The task: find the biaxial strain in the (0001) plane at which MgZnO2 (P3m1) has a maximum zone-centre phonon frequency without LO shift of 646 cm⁻¹, within 1 cm⁻¹. We calculate with rigid-ion Morse in LAMMPS. We treat the settings as a discrete list: -1, 0, +1 and +2 %. A run at any value outside this list is not possible.

The first run, at 0 %, gives 637 cm⁻¹. The value lies below the target. A single run gives no direction, so we add a second run at +2 %, which gives 623 cm⁻¹. The last two runs, joined by a straight line, put the target at about -1.3 %. We take -1 % as the nearest setting and find 646 cm⁻¹. The result matches 646 cm⁻¹ within the tolerance, which ends the search.